# Finding a crystal with a wanted formation energy among crystals that contain indium

We calculate the formation energy of 10 crystals that contain indium with PBEsol in VASP, one candidate at a time, until one comes within 0.0500 eV/atom of -0.4322 eV/atom.

Here is the volume per atom for each candidate, as found in earlier calculations.

```
candidate,volume per atom (Å³)
In3BrO4 (P4/mmm),15.79
Li3InH8N4 (I-4),10.08
Al5In2P7 (R3m),21.79
La4ScIn3O12 (P-1),13.73
KInSn2O6 (P4/mmm),13.06
AlGaIn2As4 (Amm2),25.37
InAs3Se2O4 (Amm2),14.72
InTlP2 (R3m),26.24
ZrIn (P4/nmm),22.40
Pr2InGe2 (P4/mbm),23.45
```

For crystals that contain indium, earlier calculations suggest that volume per atom and formation energy tend to rise together. The choice of the next candidate follows this trend.

For ZrIn, the first candidate, we get -0.1481 eV/atom. That is too high, so we move to a crystal with a smaller volume per atom: Al5In2P7, at 21.79 Å³. It gives -0.4471 eV/atom. Since the value is within the tolerance, this is the crystal the search was meant to find.